Which of the crystals of space group Cmmm that contain nickel reaches the wanted net spin moment per atom?

We search 12 crystals of space group Cmmm that contain nickel for one with a net spin moment per atom of 1.030 μB, within 0.040 μB, and calculate the net spin moment per atom with PBEsol in Quantum ESPRESSO for one candidate at a time. Earlier calculations give the volume per atom for each candidate, as the table lists.

<table>
<tr><th>candidate</th><th>volume per atom (Å³)</th></tr>
<tr><td>LaNi4Pd</td><td>14.53</td></tr>
<tr><td>YCo4Ni</td><td>13.15</td></tr>
<tr><td>Mn4Zn5Ni</td><td>12.40</td></tr>
<tr><td>Mn3Zn4Ni</td><td>12.48</td></tr>
<tr><td>Fe2Ni2O</td><td>10.50</td></tr>
<tr><td>Fe2Ni2N</td><td>9.92</td></tr>
<tr><td>MnAl4Co2Ni</td><td>11.58</td></tr>
<tr><td>LaNiPd4</td><td>17.13</td></tr>
<tr><td>CrNiF4</td><td>11.45</td></tr>
<tr><td>NiAg</td><td>13.71</td></tr>
<tr><td>La4NiCuO8</td><td>13.97</td></tr>
<tr><td>CoNi3</td><td>10.38</td></tr>
</table>

Earlier results for crystals of space group Cmmm that contain nickel show that those with a larger volume per atom mostly have a smaller net spin moment per atom, and this guides the choice. The search begins with Fe2Ni2O. Its net spin moment per atom is 1.506 μB. The result is too high, so we move to a crystal with a larger volume per atom: Mn4Zn5Ni, with 12.40 Å³. It gives 1.085 μB. The linear estimate through the last two points is a volume per atom of 12.65 Å³. The nearest candidate still open is Mn3Zn4Ni, with 12.48 Å³. The result is 1.123 μB. Against the rule of thumb, Mn3Zn4Ni takes us further from the target. The volume per atom is clearly not all that counts, and we go on. To bring the value down, we take YCo4Ni, a crystal with a larger volume per atom of 13.15 Å³. The result is 1.009 μB. This crystal meets the criterion, and the search closes.